Exercise: setting the density of Ag3As (P6_3cm) by changing the biaxial strain in the (0001) plane

We want to know at which biaxial strain in the (0001) plane the density of Ag3As (P6_3cm) comes to 9.034 g/cm³, allowing 0.020 g/cm³ either way. PET-OMAD-S calculations in UPET will tell us. In this exercise, calculations are limited to 0, +1.5, +3 and +4.5 %.

The calculation at 0 % comes out at 9.345 g/cm³. So far the value is too high. Since stretching a crystal usually lowers its density, the next run uses +3 %, which gives 9.043 g/cm³. That meets the target of 9.034 g/cm³ within the tolerance, and the search ends.